The task is to find, among 11 crystals that contain scandium, a crystal with a density of states near the Fermi level of 1.2 states/eV per atom, give or take 0.1 states/eV per atom. We compute the candidates one by one with PW91 in VASP. The relaxed structures come from PBE. The mean atomic mass of each candidate is already known:

| candidate | structure | mean atomic mass (u) |
|---|---|---|
| Sc2Al | P6_3/mmc | 38.96 |
| Sc2CoSiN4 | P-6m2 | 29.12 |
| Sc2In | P6_3/mmc | 68.24 |
| Sc2Ni2I3N3 | P-6m2 | 63.00 |
| Sc2Ni2Br3N3 | P-6m2 | 48.90 |
| Sc2CuSiN4 | P-6m2 | 29.70 |
| Sc2Tl | P6_3/mmc | 98.10 |
| Sc2Pb | P6_3/mmc | 99.04 |
| ScNbVMo | Pm | 71.19 |
| Sc2MnS4Cl2 | I4/mmm | 38.22 |
| Sc2MnSiN4 | P-6m2 | 28.62 |

In crystals that contain scandium, a higher density of states near the Fermi level mostly goes with a higher mean atomic mass, according to earlier results. This guides the search.

The search begins with Sc2Tl. The result is 1.5 states/eV per atom. This is too high, so we pick a crystal with a lower mean atomic mass: ScNbVMo, at 71.19 u. It gives 1.3 states/eV per atom. That matches 1.2 states/eV per atom. The search ends after two runs.